For Li (bcc), which pressure brings the lattice parameter a to 3.30 Å, within 0.01 Å? Each trial is a PBE calculation in CP2K. The available settings are 0, 1, 2 and 3 GPa. There are no runs at any other setting.

The first run is at 0 GPa and gives 3.43 Å. The value so far is too high. Since pressure usually shortens the lattice parameters, the next setting to try is 2 GPa, on the side that this points to. It gives 3.30 Å. So 2 GPa is the answer, with 3.30 Å. We needed two runs.